Our task is to find the biaxial strain in the (110) plane that brings the volume per atom of SrTa2PbO6 (P4/mmm) to 13.25 Å³, within 0.01 Å³. Each trial is a calculation with PET-OMAD-S, run in UPET. Only a fixed set of settings can be run: -0.75, 0, +0.75 and +1.5 %.

The first run, at -0.75 %, gives 12.99 Å³.

Here the result is too low. Since stretching a crystal usually gives it more volume, we can tell where to look rather than guess. The next run uses 0 %, and it yields 13.07 Å³.

Drawing a straight line through the last two results, we expect the target near +1.69 %. We run at +1.5 %, the closest setting available, and obtain 13.25 Å³.

This is within the tolerance of the target, so the search ends after three runs.